The aim is a density of states near the Fermi level of 0.54 states/eV per atom (tolerance 0.01 states/eV per atom) for Hf2NbO6 (P-3m1), to be reached by varying the biaxial strain in the (0001) plane. Calculations use PBEsol in SIESTA. Prior relaxation of the structures used r2SCAN. Only the settings -3, -1.5, 0 and +1.5 % are admissible for the calculations.

We start at 0 % and obtain 0.68 states/eV per atom. With the result above the target and only one point available, a run at +1.5 % tests the direction. It returns 0.72 states/eV per atom. That step was in the wrong direction. A run on the opposite side, at -1.5 %, yields 0.62 states/eV per atom. A linear estimate from the last two points places the target near -3.9 %. We run the closest setting, -3 %, and obtain 0.54 states/eV per atom. The result is close enough to the target of 0.54 states/eV per atom, so no further runs are needed.

For reference, each run is listed below in order of execution.

| strain (%) | DOS within 0.2 eV of the Fermi level (states/eV per atom) |
|---|---|
| 0 | 0.68 |
| 1.5 | 0.72 |
| -1.5 | 0.62 |
| -3 | 0.54 |